Biaxial strain in the (0001) plane that gives Ge (P6_3/mmc) the wanted in-plane stress

For Ge (P6_3/mmc), the in-plane stress depends on the biaxial strain in the (0001) plane. This search finds the biaxial strain in the (0001) plane that gives an in-plane stress of −4.759 GPa, within 0.400 GPa. The calculations are done with Tersoff in LAMMPS. The available settings are limited to -2.4, -1.2, +1.2 and +2.4 %.

The search starts at −1.2 %. The result is −2.304 GPa.

The value so far is too high. Since more stretching needs more tensile stress, the next setting is taken from the side this points to. That setting is −2.4 %. It gives −4.793 GPa.

This meets the tolerance. The workflow ends the search.

The exact target of −4.759 GPa corresponds to about −2.38 %, interpolated from the runs.